# A search for a target density of LaTa3Pb3O12 (R3m) by adjusting the strain along [0001] under uniaxial stress

Calculations with PET-OMAD-S+D3(BJ) in UPET 0.3.1 are used to find the strain along [0001] under uniaxial stress at which LaTa3Pb3O12 (R3m) has a density of 9.958 g/cm³, to within 0.010 g/cm³. At settings other than -1, 0, +1 and +2 %, no runs could be done.

At 0 %, the first calculation gives 10.030 g/cm³. Up to this point the value was too high. It is known that stretching a crystal usually lowers its density, so the search moved to +1 % and obtained 9.979 g/cm³. The direction was right, but the step was too small. A run further on, at +2 %, gives 9.930 g/cm³. Both +1 % and +2 % miss the target of 9.958 g/cm³, one from above and one from below, and no setting lies between them. The closer one is +1 %, which gave 9.979 g/cm³. Drawing a straight line between the two results gives about +1.4 % for the target.